The task is to find, among 12 films with (110) faces that contain oxygen, a crystal whose band gap is 5.07 eV. A deviation of 0.20 eV is allowed. The calculations use r2SCAN in VASP, one crystal after another. The table lists the mean nearest-neighbour distance for each candidate. These values come from earlier calculations.

| candidate | crystal structure | film | mean nearest-neighbour distance (Å) |
|---|---|---|---|
| SiGeO4(110) | C222_1 | 5.0 Å | 1.652 |
| GeO2(110) | I-42d | 5.4 Å | 1.695 |
| V2Zn2O7(110) | C2/m | 15.1 Å | 1.768 |
| LaSO(110) | Cmce | 5.4 Å | 2.152 |
| CdO(110) | zinc blende | 9.0 Å | 2.153 |
| Zn2CdO3(110) | I4/mmm | 6.7 Å | 2.115 |
| Ba2YNbO6(110) | Fm-3m | 9.0 Å | 2.153 |
| HfO2(110) | I4_1/amd | 8.4 Å | 1.974 |
| PbO2(110) | rutile | 14.1 Å | 2.140 |
| TaO2(110) | I4_1/amd | 5.7 Å | 1.912 |
| HfSiO4(110) | I4_1/amd | 7.0 Å | 1.715 |
| ScAsO4(110) | I4_1/amd | 4.8 Å | 1.769 |

What do earlier results tell us? For films with (110) faces that contain oxygen, the band gap is mostly smaller when the mean nearest-neighbour distance is larger. We pick candidates with this in mind.

We start with HfO2(110). The result is 4.45 eV. The value falls short of the target. Next is ScAsO4(110), with a smaller mean nearest-neighbour distance, namely 1.769 Å. The calculation gives 3.99 eV. The value for ScAsO4(110) went away from the target. The mean nearest-neighbour distance is clearly not the only factor. The search continues. We are too low. A crystal with a smaller mean nearest-neighbour distance should help. GeO2(110) has 1.695 Å and gives 2.93 eV. For GeO2(110) the value moved the wrong way. The rule of thumb fails here. The mean nearest-neighbour distance alone does not decide the result. We continue. We are too low. A crystal with a smaller mean nearest-neighbour distance should help. SiGeO4(110) has 1.652 Å and gives 5.01 eV. This crystal meets the target of 5.07 eV. We stop after four runs.